Calculations with PBE in VASP 6.6.1 are used to find the strain along [100] under uniaxial stress at which GaBSbAs (Pmm2) attains a volume per atom of 21.48 Å³, to within 0.03 Å³. Calculations are available only at the settings -1.5, 0, +1.5 and +3 %.

A first calculation at 0 % yields 21.09 Å³. Physical reasoning fixes the next step. The present value is too low, and stretching a crystal usually gives it more volume, so the search continues with +3 %, giving 21.49 Å³. The result therefore matches the target of 21.48 Å³ within the tolerance, and no further runs are needed. The runs, interpolated, indicate that 21.48 Å³ is met exactly at about +2.93 %.